We want to find the strain along [1-100] under uniaxial stress at which Zn8Se3S5 (P3m1) has a volume per atom of 20.49 Å³, within 0.02 Å³. To find it, we use calculations with PBEsol, carried out in VASP. Calculations are available only at the following settings: -2, -1, 0, +1 and +2 %.

The first run, at -2 %, gives 20.23 Å³. The value so far is too low. Since stretching a crystal usually gives it more volume, the next setting should lie on the side this indicates, so we try 0 %. It gives 20.39 Å³. Taking the last two runs and joining them with a straight line, we expect the target at roughly +1.2 %. The closest available setting, +1 %, gives 20.48 Å³. The search therefore ends after three runs, since the result is within the tolerance.